This memo reports a search for the strain along [001] under uniaxial stress at which Sr2NiWO6 (I4/m) has a mean nearest-neighbour distance of 2.0733 Å, to within 0.0002 Å. All runs use r2SCAN in VASP 6.6.1. Only the following settings can be checked: -2, -1, 0, +1 and +2 %.

At +2 %, the starting point, the result is 2.0745 Å.

So far the value is too high, and stretching a crystal usually moves its atoms apart. On that basis 0 % is next. Outcome: 2.0734 Å.

The result meets the target (2.0733 Å) within tolerance. Search complete.